**Finding the strain along [010] under uniaxial stress at which CaMnTe2 (C2/m) has the desired volume per atom**

For CaMnTe2 (C2/m), the strain along [010] under uniaxial stress is sought at which the volume per atom equals 28.66 Å³ to within 0.02 Å³. The calculations use SevenNet-l3i5 in SevenNet. Calculations are possible at -2.25, -1.5, -0.75 and 0 % and at no other settings.

The search begins at -1.5 %, with a result of 28.78 Å³.
The value obtained is too high. Physically, stretching a crystal usually gives it more volume. The search accordingly proceeds to -2.25 %, with a result of 28.67 Å³.
This value meets the tolerance, and no further runs are needed.